This section searches for the biaxial strain in the (0001) plane that brings the mean nearest-neighbour distance of GeSnSeS (R3m) to 2.755 Å, within 0.003 Å. All runs use PBEsol in GPAW. For this question, the available settings are -2, -1, 0, +1 and +2 %, and we cannot compute any values in between.

The search starts at 0 %, where the result is 2.729 Å.

So far the result is too low. We know that stretching a crystal usually moves its atoms apart. This points to +1 %, which yields 2.742 Å.

From a linear estimate based on the last two runs, we expect the target near +2.0 %. We run at +2 %, the closest available setting, and obtain 2.756 Å.

Since the value is within the tolerance, the search ends.